# Search for a wanted minimum direct gap among crystals that contain tin

Which of 9 crystals that contain tin has a minimum direct gap of 1.768 eV, within 0.100 eV? To answer this, the minimum direct gap is calculated with PW91 in VASP 6.6.1 for one candidate after another.

The table below lists the volume per atom of every candidate, taken from earlier calculations.

```
candidate           volume per atom (Å³)
Sn3N4 (I-43d)                       15.3
BaSrTiSnO6 (Pmmm)                   13.5
Y2TiSnO6 (R32)                      15.0
Si3SnO8 (P2/m)                       9.1
Li2SnF6 (P-31m)                     11.3
SnSiO4 (Cmmm)                       10.2
TiSnPb2O6 (Amm2)                    14.8
Ba2TiSnO6 (P4/mmm)                  13.9
Si6GeSn (R3m)                       22.6
```

The selection is guided by a trend seen in earlier results for crystals that contain tin: a larger volume per atom mostly comes with a smaller minimum direct gap.

The first candidate is Si3SnO8, and its minimum direct gap comes out at 2.759 eV.

The result is above the target. We therefore move to a crystal with a larger volume per atom, namely SnSiO4 (10.2 Å³), which gives 1.834 eV.

This crystal meets the requirement, and the search ends here.